# The volume per atom of K2Se (antifluorite) as we varied the pressure

We wanted to find the pressure at which K2Se (antifluorite) had a volume per atom of 34.590 Å³, give or take 0.300 Å³. For that we ran PBE in VASP 6.6.1. Only the settings 0, 1, 2 and 3 GPa are admissible for the calculations.

We started at 0 GPa and got 38.825 Å³.

Since pressure lowers the volume per atom, and our value was too high, we went to 1 GPa next. It came out at 36.719 Å³.

A straight line through the last two runs reached the target at about 2.0 GPa. The nearest setting available was 2 GPa, and it gave 35.115 Å³.

The direction was right but the step was too short. The next run, further on at 3 GPa, gave 33.797 Å³.

So the search ended without a setting that hit 34.590 Å³. The results for 2 GPa and 3 GPa sat on either side of it, and no setting lay between those two. Neither was within the tolerance. The nearer was 2 GPa, giving 35.115 Å³. By linear interpolation the target would have been reached at about 2.4 GPa.